Which of 9 crystals of space group P-3m1 that contain arsenic has a minimum direct gap of 0.89 eV, within 0.06 eV? The minimum direct gap is calculated with G0W0@PBE in VASP 6.6.1 for one candidate at a time. Before these calculations, all structures were relaxed with PBEsol.

Each candidate's mean atomic mass is known in advance and appears in the following table.

```
candidate  mean atomic mass (u)
CaMg2As2                  47.71
BaMg2As2                  67.16
Mg3As2                    44.55
CaCd2As2                  82.95
CaBe2As2                  41.59
SrZn2As2                  73.64
CaZn2As2                  64.14
SrMg2As2                  57.21
SrCd2As2                  92.46
```

Among crystals of space group P-3m1 that contain arsenic, a higher mean atomic mass mostly goes with a smaller value of minimum direct gap, according to earlier results. The search makes use of this.

Starting with CaMg2As2, the minimum direct gap is found to be 2.46 eV. This result is too high, so the next candidate has a higher mean atomic mass: CaCd2As2, with 82.95 u. It gives 0.81 eV. To raise the value, the next candidate is SrZn2As2, with a lower mean atomic mass of 73.64 u. Its result is 0.93 eV. The crystal therefore meets the requirement, and no further candidate is examined.